# Strain along [010] under uniaxial stress as a route to a target uniaxial stress in Au2P3 (C2/m)

For Au2P3 (C2/m), the aim is a uniaxial stress of -0.9 GPa, within 0.2 GPa, and the strain along [010] under uniaxial stress needed for it is sought through calculations with PBEsol in VASP. Runs could be performed at -1.6, -0.8, +0.8 and +1.6 % and at no other settings.

At +0.8 %, the first run yields 0.9 GPa. The value so far was too high. Since more stretching needs more tensile stress, the next run moved to -0.8 %, which gave -0.9 GPa. That result is within the tolerance, and no further runs were needed.